Sought: a crystal, out of 10 crystals of space group Immm that contain sulfur, whose Young's modulus is within 2.00 GPa of 42.69 GPa. Method: PET-MAD-S 1.6. Program: UPET. One candidate per run. For each candidate, the formation energy from earlier calculations is as follows.

```
candidate,formation energy (eV/atom)
GaIn2S3,-0.53
Pb3Se2S,-0.69
Cd7Se5S2,-0.68
Cd5Se4S,-0.67
Hg2SnS3,-0.23
Y3SeS2,-2.21
Ba2SrS3,-2.48
Sn3Se2S,-0.42
Pb5Se4S,-0.69
Cd3Se2S,-0.68
```

Trend for crystals of space group Immm that contain sulfur from earlier results: higher formation energy, mostly lower Young's modulus. The search follows this trend.

Starting with Y3SeS2 gives 98.09 GPa. Above target, so the next choice is Hg2SnS3, with a higher formation energy of -0.23 eV/atom. It yields 35.87 GPa. The straight line through the two latest results reaches the target near a formation energy of -0.45 eV/atom. The nearest candidate left is Sn3Se2S, at -0.42 eV/atom, which gives 43.20 GPa. With a deviation from 42.69 GPa inside the tolerance, this crystal is the one sought.